For InAs (zinc blende), we look for the share of In replaced by Ga at which the density equals 5.40 g/cm³ within a tolerance of 0.01 g/cm³. The answer is found by running PBEsol calculations in CP2K at several settings. Runs can be carried out at 0, 25, 50, 75 and 100 % and at no other settings.

The initial run is made at 50 % and gives 5.34 g/cm³. This is too low, and a single run does not show which way to move, so a second run is made at 25 %, which gives 5.40 g/cm³. The result falls within the tolerance around the target 5.40 g/cm³, which ended the search after two runs.